### Finding the pressure that gives WMoSe4 (P-3m1) a target effective hole mass

The aim is to find the pressure at which WMoSe4 (P-3m1) has an effective hole mass of 0.93 mₑ, to within 0.01 mₑ. Calculations use rev-vdW-DF2 in Quantum ESPRESSO 7.5. Only the settings 0, 1.5, 3 and 6 GPa can be used.

A first calculation at 0 GPa yields 1.02 mₑ. The first run used a setting at one end of the range. Its result was too high. Only settings on one side remain, so the next run uses 1.5 GPa. It gives 0.93 mₑ. This is within the tolerance, so the search ends.